# Finding the share of Li replaced by Na that gives Li3Sb (Fm-3m) a chosen volume per atom

The question is which share of Li replaced by Na brings the volume per atom of Li3Sb (Fm-3m) to 24.640 Å³, within 0.400 Å³. Runs with HSE06 in VASP are used to find it. The search is restricted to 0, 33.3, 66.7, 83.3 and 100 %, since runs are possible at these settings alone.

Starting at 100 %, the calculation returns 26.196 Å³. The first run was made at an extreme setting. Its result was too high. This left only the settings on one side as candidates. The next choice was 66.7 %, which gave 24.392 Å³. The target of 24.640 Å³ is met at 66.7 %, where the result is 24.392 Å³. Between the runs, the value 24.640 Å³ is crossed at about 71.3 %, according to interpolation.